### Dependence of the mean nearest-neighbour distance of MgCdSn2O6 (R3) on biaxial strain in the (0001) plane

Calculations with MACE-MPA-0 in MACE are used to find the biaxial strain in the (0001) plane that gives MgCdSn2O6 (R3) a mean nearest-neighbour distance of 2.108 Å, with a tolerance of 0.002 Å. Runs are available at 0, +1, +2 and +3 % and at no intermediate or further settings.

At 0 %, the first calculation gives 2.089 Å. Because stretching a crystal usually moves its atoms apart, a value that is too low indicates which side to search. The next setting was +1 %, and the result was 2.099 Å.

The straight line through the two most recent results crosses the target at about +1.9 %. At +2 %, the nearest setting available, the result is 2.109 Å. This is sufficiently close to the target of 2.108 Å, so the search ends after three runs.